The search covers 14 strontium-doped crystals. Sought: a change in volume per atom of 3.331 % within 0.200 %, calculated with r2SCAN in the unnamed plane-wave code, one candidate per run.

Known distance to the site's neighbours per candidate, taken from previous calculations:

```
candidate	crystal structure	defect	mean distance to neighbours (Å)
Th3Y	Cu3Au type	Sr-doped, cell of 32 atoms	3.6767
La5Sb3	P6_3/mcm	Sr-doped, cell of 32 atoms	3.4293
Y3Sc2InN6	P3m1	Sr-doped, cell of 36 atoms	2.5292
CaAl2Ni3	P6/mmm	Sr-doped, cell of 36 atoms	3.2006
KBi2	I4_1/amd	Sr-doped, +3.6% biaxial strain in the (001) plane, cell of 24 atoms	4.0027
PbTiO3	P4mm	Sr-doped, cell of 40 atoms	2.3826
YTaO4	C2/c	Sr-doped, cell of 24 atoms	2.5034
CaHf2PbO6	Imm2	Sr-doped, cell of 40 atoms	2.5603
BaCaTi2O6	Amm2	Sr-doped, cell of 40 atoms	2.7913
RbIn2Au4	I4/mcm	Sr-doped, cell of 28 atoms	3.3256
Ac2ZnPb	Heusler	Sr-doped, cell of 32 atoms	3.5228
WN	WC type	Sr-doped, cell of 36 atoms	2.3974
Ba2MgAs2	Cmc2_1	Sr-doped, cell of 30 atoms	3.2810
LaNiO3	R-3c	Sr-doped, cell of 40 atoms	2.6750
```

Earlier results for strontium-doped crystals show that a larger distance to the site's neighbours mostly goes with a smaller change in volume per atom. This guides the choice of the next candidate. Run 1: Sr-doped Ba2MgAs2. Result -1.014 %. Being below the target, this result points to a crystal with a smaller distance to the site's neighbours. Sr-doped WN, whose distance to the site's neighbours is 2.3974 Å, gives 3.819 %. The last two results, joined by a straight line, place the target near a distance to the site's neighbours of 2.4866 Å. Of the remaining candidates, Sr-doped YTaO4 (2.5034 Å) is closest. Result 3.214 %. This crystal meets the target within tolerance, found after three runs. End of search.